The aim is to find the biaxial strain in the (11-20) plane at which Si4SnC5 (P3m1) has a minimum direct gap of 3.645 eV, to within 0.009 eV. Calculations were carried out with B3LYP in VASP. Before these calculations, all structures were relaxed with PBE. Calculations are available only at 0, +0.5, +1 and +1.5 %.

The value obtained at 0 %, the starting point, is 3.821 eV. With the first run at the outermost setting and its value too high, only settings on the opposite side are left to consider. The next run, at +0.5 %, gives 3.800 eV. Since the last change was in the correct direction but insufficient, +1 % is tried next and yields 3.774 eV. The last step went in the right direction but not far enough, so the next run is at +1.5 %, which gives 3.650 eV. The result is within the tolerance, so no further runs are needed. The search required four runs in total.

All of the runs discussed so far are collected in the table below, in chronological order.

```
strain (%)  minimum direct gap (eV)
0                             3.821
0.5                           3.800
1                             3.774
1.5                           3.650
```